The question addressed is which biaxial strain in the (001) plane brings the Fermi velocity of LaSb (rock salt) to 4.894 ×10⁵ m/s, within 0.007 ×10⁵ m/s. Answers are obtained from PBEsol calculations carried out in FLEUR. Calculations are available only at the following settings: -3, -2, -1 and 0 %.

A first calculation is made at 0 % and returns 5.042 ×10⁵ m/s. The initial calculation was made at an extreme setting and produced a value above the target. This leaves only settings on one side, and the search proceeds to −2 %, for which the result is 4.925 ×10⁵ m/s.

The last step brought the value closer but fell short, so the setting is advanced to −3 %. The result is 4.894 ×10⁵ m/s. The result lies within the tolerance, so the search is concluded.